# Selection of a crystal with a given mean nearest-neighbour distance from a set of crystals of four elements

Among 14 crystals of four elements, the one with a mean nearest-neighbour distance of 1.606 Å, within 0.020 Å, is sought. The mean nearest-neighbour distance is calculated for one candidate at a time with MACE-MPA-0 in MACE. The table below summarizes the mean atomic mass of each candidate, which does not need to be calculated.

```
candidate   structure  mean atomic mass (u)
Zr2HfSiO8       I-4m2                 43.08
V2GeSnC2         P3m1                 52.87
Ba2HfSi2O8       P4bm                 49.02
ScAlGa2N4        Cmm2                 33.43
Ti2SnPb3O9       P4mm                 65.34
Cu4SiCO6           C2                 32.52
TaNb2WC2         P3m1                 95.77
KTl2MoF6        Fm-3m                 65.78
BeCdHgTe3        P3m1                117.47
Si2GeSnS8        Pmmm                 42.00
SiGeSn2O8        P2/m                 38.84
SrCaSb4O12      P-31m                 44.82
Ba2SrHf3O9       Pmm2                 69.45
YV2InO8           I-4                 36.13
```

Candidates were chosen with reference to earlier results for crystals of four elements, which show that a higher mean atomic mass mostly goes with a larger mean nearest-neighbour distance.

The search is started with V2GeSnC2, which gives 2.049 Å. As the value exceeds the target, a candidate with a lower mean atomic mass is chosen, namely Cu4SiCO6 (32.52 u), which yields 1.612 Å. The search ends with Cu4SiCO6, for which 1.612 Å is obtained, meeting the target of 1.606 Å.